At which biaxial strain in the (010) plane does the density of Al3InAs4 (Amm2) come to 4.26 g/cm³, within 0.01 g/cm³? Calculations with PBEsol in VASP are used to answer this. The available settings are limited to -1.5, -1, -0.5 and 0 %.

The initial run is at -0.5 %. It gives 4.29 g/cm³. The value so far is too high. Since stretching a crystal usually lowers its density, the next setting is 0 %, which gives 4.26 g/cm³. The value falls inside the tolerance, which ends the search.